Search for the biaxial strain in the (001) plane that brings the volume per atom of Cu2SiO4 (I4_1/amd) to 11.31 Å³, within 0.02 Å³. The values are calculated with PBE in VASP 6.6.1. The calculations can be done at 0, +0.8, +1.6 and +2.4 % and at no other setting.

Start at 0 %. Result: 11.55 Å³.
A value that is too high at an end setting leaves one direction open. The search takes that direction. +0.8 % gives 11.42 Å³.
A straight line through the last two runs reaches the target at about +1.48 %. The nearest available setting is +1.6 %. It gives 11.30 Å³.
At +1.6 % the value is 11.30 Å³. The target is met after three runs.